This search determines the biaxial strain in the (0001) plane that brings the volume per atom of GaIn2SbAs2 (P-3m1) to 23.711 Å³ (tolerance 0.020 Å³). Each run is a PBE calculation in the unnamed plane-wave code. Runs are available only at -2.4, -1.6, -0.8 and 0 %.

The search starts at 0 %, where the value is 24.033 Å³.

Because stretching a crystal usually gives it more volume, a value that is too high calls for a move toward -0.8 %. That run gives 23.878 Å³.

A linear estimate from the last two runs puts the target near -1.66 %. The closest setting available is -1.6 %, and it yields 23.720 Å³.

With 23.720 Å³ at -1.6 %, the target of 23.711 Å³ is reached after three runs.